Targeting a specified density in Cr3Pt (Pm-3n) through control of share of Cr replaced by W

Calculations with SevenNet-0, performed in SevenNet 0.13.0, are used to determine the share of Cr replaced by W at which the density of Cr3Pt (Pm-3n) equals 13.03 g/cm³ to within 0.60 g/cm³. Calculations are available only at the following settings: 0, 33.3, 50, 83.3 and 100 %.

At 0 %, the initial calculation yields 11.42 g/cm³. The first run lay at the limit of the available settings, and its value is too low. Of the settings left, 50 % is taken next. The result is 15.63 g/cm³. A linear estimate from the last two runs places the target near 19 %. The closest setting available is 33.3 %, which yields 14.29 g/cm³. The search ends without a setting that satisfies the tolerance. Between the neighbouring settings 0 % and 33.3 % the result passes the target of 13.03 g/cm³, but neither is close enough. The best available is 33.3 %, at 14.29 g/cm³. Linear interpolation places the target at about 19 %.

All runs of this study are tabulated below in the order of their execution.

\begin{tabular}{lr}
\hline
share replaced (\%) & density (g/cm³) \\
\hline
0 & 11.42 \\
50 & 15.63 \\
33.3 & 14.29 \\
\hline
\end{tabular}